Using LAMMPS with EAM, runs for Fe2CoPd (P4/mmm) at different values of biaxial strain in the (001) plane are made until the volume per atom comes within 0.005 Å³ of 12.307 Å³. Of all possible settings, only -4.5, -3, -1.5 and 0 % can be used in a run.

First run at −4.5 %: 12.278 Å³. Current result is too low, and stretching a crystal usually gives it more volume. That points to −3 %, which comes out at 12.309 Å³. This meets the tolerance. Search finished. By interpolation, the setting for exactly 12.307 Å³ is about −3.10 %.